We seek, among 11 crystals that contain titanium, a crystal whose shear modulus equals 88.25 GPa to within 5.00 GPa. Each candidate is computed in turn with PET-OMAD-S in UPET.

From earlier calculations, the formation energy of every candidate is already known and is given in the following table.

```
candidate            formation energy (eV/atom)
ScTi2N3 (Immm)                          −2.0141
Ti2TaNbRu4 (P4/mmm)                     −0.4932
Ti2TaNbAl4 (I4/mmm)                     −0.3261
Ti2VC3 (P-3m1)                          −0.8222
Ti3WSi8 (Amm2)                          −0.5290
TiAl2Ru (F-43m)                         −0.5272
Ti6C5 (C2/m)                            −0.9392
Hf3TiC2N2 (P4mm)                        −1.4829
TiAg (P4/nmm)                           −0.0697
HfTi2N3 (Immm)                          −1.9356
Ti3Au (Cu3Au type)                      −0.2751
```

Guided by earlier results for crystals that contain titanium, in which a higher formation energy mostly accompanies a lower shear modulus, the search picks candidates accordingly. The calculation for HfTi2N3 comes first and returns 149.95 GPa. Next is Hf3TiC2N2, whose formation energy of −1.4829 eV/atom is higher. Its result is 167.76 GPa. The result for Hf3TiC2N2 moved away from the target, against the rule of thumb, so formation energy is not the only factor. The search continues. A higher formation energy is needed, and Ti3WSi8 (−0.5290 eV/atom) is calculated next, returning 88.47 GPa. With this, the crystal sought is found after three runs.